This entry records a search for the biaxial strain in the (0001) plane that brings the minimum optical phonon frequency of Sb (R-3m) to 110.6 cm⁻¹, with a tolerance of 0.8 cm⁻¹. Each run uses PET-MAD-S 1.6 in UPET. Results can only be obtained for 0, +0.75, +1.5 and +2.25 %.

The first run, at 0 %, gives 118.9 cm⁻¹. A value above the target from the first run, taken at an end of the range, leaves only one direction open. Next in that direction is +1.5 %, with a result of 112.3 cm⁻¹. Continuing in the same direction, the next run at +2.25 % gives 108.2 cm⁻¹. No setting meets the tolerance. The target of 110.6 cm⁻¹ lies between the results for the neighbouring settings +1.5 % and +2.25 %, but neither is close enough. The nearer is +1.5 %, with 112.3 cm⁻¹, and a straight line between the two results reaches the target at about +1.81 %.